Picking one of the crystals that contain indium by its effective hole mass

We search 10 crystals that contain indium for one with an effective hole mass of 0.134 mₑ, give or take 0.020 mₑ, running PBE+D3(BJ) in the unnamed code for one candidate at a time.

Earlier calculations supply the minimum direct gap of the candidates. They appear in the following table.

```
candidate      structure  minimum direct gap (eV)
In4TeSeS2             Cm                     0.49
GaIn2Se3              P1                     0.43
InBi2SbTe4S2          Pm                     0.55
Ga3InSe2S2          P3m1                     0.94
GaInSe3              R3m                     0.42
NbInS4               I-4                     1.23
InSe            P6_3/mmc                     0.37
In8Se5S3              Pm                     0.52
AlGa2In3Se3S3         Cm                     0.81
GaInSeS              R3m                     0.73
```

Earlier results for crystals that contain indium show that those with a larger minimum direct gap mostly have a larger effective hole mass. This guides the choice of candidates.

In4TeSeS2 goes first, with an effective hole mass of 0.193 mₑ.

Since the value is too high, we try GaIn2Se3, which has a smaller minimum direct gap (0.43 eV). Result: 0.138 mₑ.

This is the crystal we want, and the search ends.